Which biaxial strain in the (0001) plane brings the volume per atom of LaAl2BiO6 (R32) to 10.76 Å³? We accept anything within 0.03 Å³. To find out, we run r2SCAN in VASP. The catch is that runs exist for -1, 0, +1 and +2 % and for nothing in between.

Start with 0 %. The value comes out at 10.82 Å³. Right now we are too high. From physics, stretching a crystal usually gives it more volume. So the next run should use -1 %. That run gives 10.66 Å³. Look at -1 % and 0 %, which sit next to each other. The target 10.76 Å³ falls between their results. But neither one is close enough. Of the two, 0 % comes closest, at 10.82 Å³. Drawing a line between them, we would hit the target near -0.4 %.